A search among crystals that contain sulfur for a given band gap

We search 10 crystals that contain sulfur for a band gap of 1.452 eV. The tolerance is 0.060 eV. Candidates are calculated one after the other with PBEsol+D3(BJ) in GPAW. The structures come from an earlier relaxation with PBE.

We already know the mean atomic mass of all candidates. The table shows it.

```
candidate          mean atomic mass (u)
Ga4Ag4TeSeS6 (P1)                    69
MgCdSeS (P3m1)                       62
CdZnS2 (R3m)                         60
Lu2SeS (P4/mmm)                     115
Zn2Hg2SeS3 (Pmm2)                    88
Rb2S3 (Cmc2_1)                       53
LuS (rock salt)                     104
MgZn2CdS4 (P3m1)                     49
AgSbS2 (C2/c)                        73
Zn2CdS3 (I-4m2)                      57
```

Earlier results for crystals that contain sulfur show that a higher mean atomic mass mostly goes with a smaller band gap. This guides the choice.

First, CdZnS2: the band gap is 1.121 eV. Below the target, the search moves to a lower mean atomic mass and takes MgZn2CdS4 (49 u). This gives 1.459 eV. The result is close enough to 1.452 eV, so this is the crystal looked for.